**Which strain along [110] under uniaxial stress gives Sc3AlN4 (P-43m) the wanted uniaxial stress**

This entry tracks a search over strain along [110] under uniaxial stress for Sc3AlN4 (P-43m). The target is a uniaxial stress of 2.049 GPa within 0.200 GPa, and each run uses r2SCAN in VASP. We can run at -1.5, -0.75, +0.75 and +1.5 %, with nothing in between.

First run at -0.75 %: -1.164 GPa. Because more stretching needs more tensile stress, a value that is too low means stepping toward +1.5 %. Result: 2.083 GPa.

This meets the tolerance. Search finished. For the record, interpolating between the runs puts exactly 2.049 GPa near +1.476 %.